Which of 12 crystals of three elements has a mean nearest-neighbour distance of 2.00 Å, within 0.03 Å? The mean nearest-neighbour distance is calculated for one candidate at a time with PET-OMat-S in UPET 0.3.1. The candidates and their known mean atomic masses are listed here.

| candidate | mean atomic mass (u) |
|---|---|
| TaNb2Ru9 (P-3m1) | 106.37 |
| Al4CuPd (P4/mmm) | 46.32 |
| Si3SnO8 (Cmmm) | 27.58 |
| VMnO4 (Cmmm) | 28.31 |
| AlIn3N4 (R3m) | 53.43 |
| AlFe3C (Pm-3m) | 41.31 |
| Al2GaH9 (P-3m1) | 11.06 |
| HfNiF6 (Fm-3m) | 43.90 |
| NaIrS2 (P-3m1) | 69.83 |
| CoNiPd (P3m1) | 74.68 |
| Cu2PbS2 (I4/mmm) | 79.68 |
| YAgO2 (P6_3/mmc) | 57.19 |

Earlier results for crystals of three elements show that those with a higher mean atomic mass mostly have a larger mean nearest-neighbour distance. This guides the choice of candidate.

The search begins with TaNb2Ru9, which gives 2.76 Å.

With the result above the target, Al4CuPd follows, having a mean atomic mass of 46.32 u, which is lower. Its result is 2.54 Å.

The result exceeds the target. The next candidate is therefore Al2GaH9, whose mean atomic mass is lower at 11.06 u, and it yields 1.72 Å.

The straight line through the two most recent results meets the target at a mean atomic mass of about 23.10 u. Nearest of the rest is Si3SnO8, at 27.58 u, with a result of 1.82 Å.

The result falls short of the target. The next candidate is therefore AlFe3C, whose mean atomic mass is higher at 41.31 u, and it yields 2.02 Å.

The result falls within the tolerance of the target, so this is the crystal being sought.